We next determine the biaxial strain in the (0001) plane that gives Zn6Te2SeS3 (P3m1) a volume per atom of 23.1 Å³, within 0.1 Å³, through a series of PBEsol calculations in VASP. Runs are available at -1.6, -0.8, 0, +0.8 and +1.6 % and at no other settings.

Our first calculation was done at 0 %. It yields 22.5 Å³.

The value so far is too low. Since stretching a crystal usually gives it more volume, the next run moved to +0.8 %, which gave 22.8 Å³.

From a straight line through the last pair of results, the target should be reached near +1.60 %. The nearest setting available to us is +1.6 %, and it yields 23.1 Å³.

That result lies within the tolerance, and no further runs were needed. The search took three runs in total.

The following table brings together each of these runs in the order they were made.

| strain (%) | volume per atom (Å³) |
|---|---|
| 0 | 22.5 |
| 0.8 | 22.8 |
| 1.6 | 23.1 |